### Finding the pressure that sets the lattice parameter a of HfSi3Ge2C2 (P3m1)

Which pressure gives HfSi3Ge2C2 (P3m1) a lattice parameter a of 3.1371 Å, within 0.0050 Å? Runs with PET-OMat-S in UPET 0.3.1 are used to find it. Runs are available only at 0, 3, 6 and 12 GPa.

Starting at 0 GPa, the calculation gives 3.1681 Å. The last result was too high. The next setting was chosen on the side indicated by a known effect. That effect is that pressure usually shortens the lattice parameters. With 6 GPa, the value is 3.1111 Å.

A linear estimate from the last two runs puts the target near 3.3 GPa. The closest setting is 3 GPa, which gives 3.1383 Å. This is within the tolerance of the target, so the search stops.